**Finding the pressure that gives LaC2 (I4/mmm) a chosen Fermi velocity**

Which pressure gives LaC2 (I4/mmm) a Fermi velocity of 7.72 ×10⁵ m/s within 0.04 ×10⁵ m/s? Runs with PBEsol in the unnamed plane-wave code answer this. The available settings are limited to 0, 4, 8 and 12 GPa.

At 4 GPa: 7.61 ×10⁵ m/s. The value is too low, and the direction is not yet known. A second run at 0 GPa gives 7.38 ×10⁵ m/s. That step moved away from the target. At 12 GPa, on the other side, the result is 7.97 ×10⁵ m/s. A straight line through the last two results points to about 6.9 GPa. The nearest setting, 8 GPa, gives 7.80 ×10⁵ m/s. The target 7.72 ×10⁵ m/s lies between the results for 4 GPa and 8 GPa, yet both miss the tolerance. The nearest is 8 GPa, at 7.80 ×10⁵ m/s. Interpolating linearly gives roughly 6.3 GPa.